To find the strain along [010] under uniaxial stress at which Ba4Nb2AlFeO12 (Amm2) has a band gap of 1.716 eV within 0.040 eV, runs at several settings are calculated with HSE06 in VASP. The geometries come from an earlier relaxation with PBE. Calculations are available only at 0, +1.5, +3 and +4.5 %.

A first run at 0 % yields 2.085 eV. The search began at the end of the range of settings, where the result came out too high. This leaves settings on one side only. With +1.5 % the calculation gives 1.907 eV. A linear estimate from the two latest runs gives about +3.1 %. Running at +3 %, the closest available setting, yields 1.800 eV. By a linear estimate from the last two runs, the target lies at about +4.2 %. The closest setting that can be used is +4.5 %, and it gives 1.603 eV. Neither +3 % nor +4.5 % gives a result within the tolerance, even though they are neighbours and the target of 1.716 eV lies between their results. The closer one is +3 %, at 1.800 eV. A straight-line estimate puts the target at about +3.6 %.